### Solution sheet: biaxial strain in the (0001) plane and the mean nearest-neighbour distance of SiC (wurtzite)

For SiC (wurtzite), the mean nearest-neighbour distance should be 1.905 Å, within 0.001 Å. Which biaxial strain in the (0001) plane gives this? PET-MAD-S 1.6 calculations in UPET are used to find out. The choice of setting is limited to -1.5, 0, +1.5 and +3 %.

The calculation at 0 % comes first. It gives 1.885 Å. The value so far is too low. We know that stretching a crystal usually moves its atoms apart. So the next setting is +3 %. It gives 1.905 Å. The result is close enough to 1.905 Å. The search ends after two runs.